Zr2SiPb (Pmn2_1): setting the density with the strain along [010] under uniaxial stress

The question here is at which strain along [010] under uniaxial stress the density of Zr2SiPb (Pmn2_1) reaches 8.207 g/cm³, within 0.006 g/cm³. We answer it with MACE-MPA-0 calculations in MACE. The available settings are limited to -3, -2, -1 and 0 %.

The first run, at 0 %, gives 8.094 g/cm³. Our current value is too low, and stretching a crystal usually lowers its density. The search therefore moves to -2 %, which gives 8.171 g/cm³. The last two runs, joined by a straight line, put the target at roughly -2.9 %. At -3 %, the closest setting to that, the result is 8.206 g/cm³. That is within the tolerance, so the search ends here.